At which pressure does the minimum direct gap of Li2S (antifluorite) reach 4.48 eV, within 0.04 eV? Calculations with PBE in GPAW 26.7.0 answer this. We can compute results at 0, 3, 6 and 12 GPa, and at no other setting.

First, a run at 0 GPa. It gives 4.18 eV. The search started from an extreme setting. That run gave a value that was too low. All remaining settings therefore lie on one side. The next choice was 6 GPa, which gave 4.79 eV. Drawing a straight line through the last two results gives about 3.0 GPa. The run at 3 GPa, the nearest setting, yields 4.51 eV. With 4.51 eV at 3 GPa, the target is met. This took three runs.

Each run is listed in the table below, in sequence.

```
pressure (GPa)  minimum direct gap (eV)
0                                  4.18
6                                  4.79
3                                  4.51
```